## Selecting one of the crystals of four elements by its density of states near the Fermi level

The density of states near the Fermi level is to be calculated with PBE in ABINIT, one crystal at a time, until one of 14 crystals of four elements is found with a value of 0.623 states/eV per atom, within 0.020 states/eV per atom. Earlier calculations give the mean nearest-neighbour distance for every candidate, as the following table shows.

| candidate | mean nearest-neighbour distance (Å) |
|---|---|
| Zr2Nb2MoC5 (R-3m) | 2.26 |
| LuYMgOs (F-43m) | 3.03 |
| Li2Y2MgSn (P-6m2) | 2.95 |
| PtIrWMo (Pmm2) | 2.75 |
| LiMgPdSn (F-43m) | 2.82 |
| Ti4ZnSnC2 (P-6m2) | 2.33 |
| GaInAsN (R3m) | 2.16 |
| Ti4ZnGeC2 (P-6m2) | 2.29 |
| InAgPCl (P-6m2) | 2.70 |
| Ga2SbAsP2 (Imm2) | 2.47 |
| ZnHgBiBr (P3m1) | 2.74 |
| Hf2TiCN2 (P3m1) | 2.22 |
| NbPtIrW (Pmm2) | 2.78 |
| GaInSbAs (R3m) | 2.65 |

For crystals of four elements, earlier results suggest that the mean nearest-neighbour distance and the density of states near the Fermi level mostly rise together. Candidates with a larger mean nearest-neighbour distance are therefore expected to have a higher density of states near the Fermi level.

We start with LiMgPdSn. Its density of states near the Fermi level comes out as 0.278 states/eV per atom.

The value is too low, so the search turns to a larger mean nearest-neighbour distance: LuYMgOs, at 3.03 Å, gives 0.629 states/eV per atom.

The result matches the target of 0.623 states/eV per atom within the tolerance, and this crystal is the one sought. The search ends after two runs.